**Finding the strain along [001] under uniaxial stress at which SnO2 (rutile) reaches a target mean nearest-neighbour distance**

We want the strain along [001] under uniaxial stress at which SnO2 (rutile) has a mean nearest-neighbour distance of 2.0355 Å. A tolerance of 0.0007 Å is allowed. The runs use rigid-ion Morse in LAMMPS 22 Jul 2025. The available settings are -2, -1, 0, +1 and +2 %. No other values can be run.

At -2 %, the first run gives 2.0461 Å.

The first run used the setting at one end of the range, and its value came out too high. Only settings on one side remain, so 0 % is next. It gives 2.0393 Å.

Draw a straight line through the last two points. It hits the target near +1.1 %. The next run is at +1 % and gives 2.0356 Å.

This is within the tolerance. The search ends after three runs.